# A search over crystals of space group Cm for a target minimum direct gap

Among 12 crystals of space group Cm, which one has a minimum direct gap close to 2.05 eV? We accept anything within 0.04 eV. Each run is an r2SCAN+rVV10 calculation in VASP 6.6.1. All structures had already been relaxed with PBE+D3(BJ). The values here were calculated on those structures.

Each candidate comes with a known mean atomic mass. The table shows these values.

| candidate | mean atomic mass (u) |
|---|---|
| Al2InBN4 | 29.45 |
| SiGe2P3 | 44.38 |
| Y2Bi2Te3Se3 | 121.55 |
| Ga3In5Te3Se5 | 97.56 |
| WMo3S8 | 60.68 |
| PtSn2SeS5 | 74.64 |
| Al2TeSe | 65.13 |
| In2SeS | 85.17 |
| Ga2TeSe | 86.50 |
| In2TeSe | 109.05 |
| WMoO4 | 57.30 |
| As4Se3S3 | 63.28 |

Here is a rule of thumb for crystals of space group Cm. When the mean atomic mass is higher, the minimum direct gap is mostly smaller. Earlier results support this, and we use it to choose.

Take Ga3In5Te3Se5 first. It gives 0.50 eV.

That is too low. So we want a crystal whose mean atomic mass is lower. We take Al2InBN4, with a mean atomic mass of 29.45 u. It gives 2.03 eV.

That is close enough to the target. This crystal is the one, and it took two runs to find.